Target: a band gap of 5.974 eV for LuPO4 (I4_1/amd), within 0.030 eV. The pressure is varied. Runs use PBEsol in GPAW. Runs are available only at 0, 3, 6 and 12 GPa.

The first run is at 0 GPa. It gives 5.908 eV.

The first run sat at an extreme setting and came out too low. That leaves settings on one side only. 3 GPa is next. It gives 6.053 eV. The search ends without a match. 0 GPa and 3 GPa are neighbours, and 5.974 eV falls between their results. Neither is close enough. Closest: 0 GPa at 5.908 eV. Linear interpolation puts the target near 1.4 GPa.